### Share of Ta replaced by Nb required for a given formation energy in Ta2O5 (Pbam)

Task: find the share of Ta replaced by Nb at which Ta2O5 (Pbam) has a formation energy of -2.9703 eV/atom (tolerance 0.0090 eV/atom). Calculations are run with r2SCAN in the unnamed plane-wave code. Only the settings 0, 25, 50, 75 and 100 % are available for calculation.

The first run is made at 50 %. Result: -2.8844 eV/atom. Above target. To learn the direction, 25 % is tried next: -2.9295 eV/atom. A straight line through the last two runs reaches the target at about 2 %. The nearest available setting, 0 %, gives -2.9746 eV/atom. The result lies within the tolerance of the target, so the search was ended after three runs.

The runs are summarised in the following table, in order of execution.

\begin{tabular}{lr}
\hline
share replaced (\%) & formation energy (eV/atom) \\
\hline
50 & -2.8844 \\
25 & -2.9295 \\
0 & -2.9746 \\
\hline
\end{tabular}